## Biaxial strain in the (001) plane needed for a chosen band gap in Ba2ZrTiO6 (P4mm)

The aim here is to find the biaxial strain in the (001) plane at which Ba2ZrTiO6 (P4mm) has a band gap of 2.30 eV, give or take 0.01 eV. Each run uses AM05 in ABINIT. Structure relaxation was done separately, with PBEsol, ahead of the calculations reported here. The available settings are limited to -3, -1.5, 0, +1.5 and +3 %.

First up is 0 %, giving 2.37 eV. Since the result is above the target and one run cannot show the way, the next run is at +3 %. It comes out at 2.24 eV.

Using a straight line through the two latest runs, the estimate is about +1.6 %. The nearest setting available is +1.5 %. Result: 2.30 eV. This result is within tolerance, and the search is done.